Among 15 crystals of three elements, one with an effective hole mass of 0.81 mₑ to within 0.07 mₑ is sought. Candidates are calculated one after another, using WC in SIESTA 5.4.2. The crystal structures had been relaxed beforehand with PBE. The band gap of each candidate is known from earlier calculations and is listed below.

| candidate | structure | band gap (eV) |
|---|---|---|
| Ga6P5N | P31m | 0.5 |
| CaMn2O4 | Fddd | 1.5 |
| BaTiO3 | C222_1 | 2.1 |
| Sc5AlN6 | P31m | 0.7 |
| TiSi4C5 | R3m | 0.9 |
| CuAgS | Pnma | 0.6 |
| Sc4InN5 | C2/m | 0.7 |
| Al2Ga3As5 | I-4m2 | 0.7 |
| BiSbO4 | I4_1/a | 2.1 |
| Al6AsP5 | Cm | 0.5 |
| SrMn2O4 | Fddd | 1.8 |
| Zn5Te3Se2 | R3m | 0.6 |
| Ga6AsP5 | Cm | 0.7 |
| GaAlN2 | Pmn2_1 | 2.8 |
| TaBiO4 | I4_1/a | 3.3 |

The selection relies on a trend seen in earlier results for crystals of three elements: a larger band gap mostly accompanies a larger effective hole mass.

1. The first calculation, for SrMn2O4, gives 2.16 mₑ.
2. This is above the target, so a crystal with a smaller band gap is taken next: Ga6P5N, with a band gap of 0.5 eV. It gives 0.23 mₑ.
3. The last two results, taken on a straight line, reach the target at a band gap of approximately 0.9 eV. The candidate closest to this value is TiSi4C5 (0.9 eV), for which the result is 0.79 mₑ.

The result agrees with the target of 0.81 mₑ within the tolerance, and this crystal is therefore the one that was sought.